The search concerns Be2C (antifluorite) and asks which biaxial strain in the (110) plane brings its density to 2.497 g/cm³, within 0.005 g/cm³. The answer is obtained from LDA calculations in Quantum ESPRESSO 7.5. Calculations are available only at 0, +0.8, +1.6 and +2.4 %.

Starting at +2.4 %, the calculation gives 2.463 g/cm³.

The value obtained so far is too low. Since stretching a crystal usually lowers its density, the next setting is +0.8 %, which gives 2.534 g/cm³.

A linear estimate from the last two runs places the target at about +1.63 %. The run is made at +1.6 %, the nearest available setting, and gives 2.498 g/cm³.

The result meets the target of 2.497 g/cm³ within the tolerance, so the search stops after three runs.